Using Stillinger-Weber in LAMMPS 22 Jul 2025, we look for the strain along [001] under uniaxial stress at which ZnS (zinc blende) has a transverse strain of −0.58 %, give or take 0.07 %. In this workflow the setting can take the values -2, -1, +1 and +2 % and nothing in between.

We start at −1 % and obtain 0.40 %. So far the result is too high, and a crystal that is stretched in one direction usually shrinks across it. The search therefore moves to +1 %, on the side that corrects this, and obtains −0.38 %. The result moved toward the target without reaching it, so the next run goes further, to +2 %, and gives −0.72 %. The workflow stops here and reports that no setting reaches the target. The target of −0.58 % lies between the results of the adjacent settings +1 % and +2 %, and neither is within the tolerance. Of the two, +2 % is closer, giving −0.72 %. A linear estimate between them suggests about +1.6 %.